Using PBEsol in SIESTA, we calculate the formation energy of candidates from a set of 10 crystals of three elements, one at a time, until one lies within 0.1000 eV/atom of −0.5326 eV/atom. For every candidate, the mean atomic mass is known beforehand and listed here.

```
candidate         mean atomic mass (u)
HfTiGe2 (Amm2)                   92.90
K2SnF4 (I4/mmm)                  38.99
LiGaTe2 (P4/mmm)                 82.97
Zn4SeS3 (P3m1)                   54.58
HfTiSi2 (Pmmm)                   70.63
Co2AuSn (P4/mmm)                108.39
NaYO2 (R-3m)                     35.97
TaNbI8 (P422)                   128.91
ZnSnO2 (R3m)                     54.02
FeCo2Pt4 (R-3m)                 136.29
```

The choice is guided by what earlier results show for crystals of three elements: where the mean atomic mass is higher, the formation energy is mostly higher as well. Our first candidate, LiGaTe2, gives a formation energy of −0.3107 eV/atom. Since the result is too high, the next candidate should have a lower mean atomic mass. We take HfTiSi2 (70.63 u) and get −0.5657 eV/atom. Its value is close enough to −0.5326 eV/atom, which makes it the crystal we wanted. The search took two runs.